Finding the share of Pb replaced by Sn that gives PbF2 (fluorite) a target transverse speed of sound

Aim: find the share of Pb replaced by Sn at which PbF2 (fluorite) has a transverse speed of sound of 1.810 km/s, within 0.005 km/s, using PET-MAD-S 1.6 in UPET. Calculations can be done at 0, 25, 50, 75 and 100 % and at no other settings.

First run at 0 %: 1.796 km/s.

The opening run took the outermost setting and fell short of the target. This leaves a single direction open. Moving to 25 % gives 1.809 km/s. The result is within tolerance, which ends the search after two runs.